Target: an effective electron mass of 0.31 mₑ, within 0.01 mₑ. Candidates: 11 crystals of three elements. Method: rSCAN in GPAW 26.7.0, one candidate per run. Values of band gap for each candidate, from earlier calculations, are listed below.

```
candidate         structure  band gap (eV)
RbK3F4                Pm-3m            6.5
Al3AsP2                P3m1            1.7
Al4AsP3                Amm2            1.7
RbKF2                P4/mmm            6.4
TaCu3Se4              P-43m            1.8
AlB2As3               I-4m2            0.9
MgHgS2                 P3m1            1.2
SrSiO3     cubic perovskite            3.7
CsCdF3     cubic perovskite            4.1
CaHfO3     cubic perovskite            4.2
B2SbP                 P-4m2            0.7
```

For crystals of three elements, earlier results indicate that a larger band gap mostly goes with a larger effective electron mass. The next candidate is chosen on this basis.

First run: CaHfO3, with an effective electron mass of 0.52 mₑ.

Since the value is above the target, TaCu3Se4 is chosen next for its smaller band gap of 1.8 eV. It yields 1.05 mₑ.

The result for TaCu3Se4 does not follow the trend in band gap. The search is continued with this in mind. Since the value is above the target, B2SbP is chosen next for its smaller band gap of 0.7 eV. It yields 0.31 mₑ.

This crystal is the one sought, and the search ends.